# Finding a crystal with a given surface energy among films with (11-20) faces

The target is a surface energy of 2.073 J/m², with a tolerance of 0.070 J/m². There are 13 films with (11-20) faces to choose from. We calculate them one at a time, with PBE in VASP.

Earlier calculations give the mean nearest-neighbour distance of each candidate. The table below lists these values.

| candidate | crystal structure | film | mean nearest-neighbour distance (Å) |
|---|---|---|---|
| TiSiC2(11-20) | P3m1 | 4.9 Å | 1.8743 |
| AuSbTe2(11-20) | R3m | 6.2 Å | 2.8002 |
| Na3Ag2Cl5(11-20) | R-3m | 8.1 Å | 2.6572 |
| SrPbTe2(11-20) | R-3m | 7.1 Å | 3.2518 |
| InAg3(11-20) | P-6m2 | 4.6 Å | 2.8332 |
| Li2NbSbO6(11-20) | R-3 | 10.4 Å | 1.9369 |
| Be(11-20) | hcp | 6.8 Å | 2.1474 |
| HfNbC2(11-20) | R-3m | 8.0 Å | 2.1743 |
| InCuO2(11-20) | R-3m | 5.0 Å | 1.9069 |
| SrZn2As2(11-20) | P-3m1 | 6.4 Å | 2.6220 |
| CoPd(11-20) | R-3m | 6.7 Å | 2.5037 |
| AlB2P3(11-20) | P3m1 | 3.4 Å | 1.9400 |
| CoNiPd(11-20) | P3m1 | 5.3 Å | 2.4187 |

Earlier work on films with (11-20) faces gives us a hint. If the mean nearest-neighbour distance is larger, the surface energy is mostly lower. We follow this hint when choosing.

1. First we calculate AlB2P3(11-20). The result is 0.619 J/m².
2. The target is higher than this. We move to a crystal with a smaller mean nearest-neighbour distance. That is TiSiC2(11-20), at 1.8743 Å. The result is 2.006 J/m².

This is the crystal we were looking for. The search stops here.